# Share of Ge replaced by Hf needed for a target volume per atom in Ge3SnO8 (P2)

Search over share of Ge replaced by Hf for Ge3SnO8 (P2). Goal: volume per atom = 9.74 Å³ within 0.10 Å³. Runs: r2SCAN, GPAW 26.7.0. Runs are available only at 0, 33.3, 66.7 and 100 %.

Run 1, at 66.7 %: 11.29 Å³.

To see which way to go from a value that is too high, run at 100 %. It gives 12.16 Å³.

From a linear fit to the last two runs, target near 7 %. Closest setting 0 % gives 9.79 Å³.

That meets the tolerance. No further runs needed.